Using PET-OMAD-S in UPET, I calculate the formation energy of 12 crystals of space group P2/c one by one until one comes to -1.81 eV/atom, within 0.07 eV/atom. Before starting, I list the volume per atom of the candidates, which earlier calculations have already provided.

\begin{tabular}{lr}
\hline
candidate & volume per atom (Å³) \\
\hline
Sc3InN4 & 11.484 \\
CsKPtC2 & 25.663 \\
Mg2ZnSn2 & 23.163 \\
Mg2ZnSi2 & 18.527 \\
Sc3AlN4 & 10.479 \\
AgAuSn8 & 24.813 \\
YScAlN3 & 11.286 \\
Ta2Pd5Ir5 & 14.673 \\
In2AuSb2 & 24.577 \\
AuPdSn8 & 24.133 \\
TaNbSb4 & 22.163 \\
SiGeSn2 & 27.635 \\
\hline
\end{tabular}

In earlier results for crystals of space group P2/c, the volume per atom and the formation energy mostly rise together: a larger volume per atom usually means a higher formation energy. I let this guide the search. The first candidate is AgAuSn8, and its formation energy comes out as -0.06 eV/atom. I need a lower value, so I go to a crystal with a smaller volume per atom. For Sc3AlN4, with 10.479 Å³, I get -1.85 eV/atom. It matches the target of -1.81 eV/atom within the tolerance, so this is the crystal I was looking for.